Which biaxial strain in the (010) plane gives HfTi3O8 (Cm) a density of 5.07 g/cm³, within 0.01 g/cm³? We answer this with PBEsol calculations in VASP 6.6.1. Runs are available at -1.2, 0, +1.2 and +2.4 % and at no other setting, so the answer must be one of these.

We start with 0 % and obtain 4.99 g/cm³. The last value is too low, and stretching a crystal usually lowers its density. So we step to -1.2 %, where the calculation returns 5.07 g/cm³. That value lies close enough to the target, 5.07 g/cm³, and we stop after two runs.